### Pressure and the volume per atom of NbB2 (P6/mmm)

Calculations with PBE in VASP show at which pressure the volume per atom of NbB2 (P6/mmm) comes to 9.12 Å³, within 0.01 Å³. The calculations can be done at 0, 2.5, 5 and 10 GPa only.

The search begins at 0 GPa, with a result of 9.27 Å³. A value that is too high calls for a change of setting. Since pressure lowers the volume per atom, the change went toward 2.5 GPa. This gave 9.19 Å³.

A straight line through the last two runs reaches the target at about 4.7 GPa. The nearest available setting is 5 GPa. It gives 9.12 Å³. This matches the target within the tolerance, so the search ends after three runs.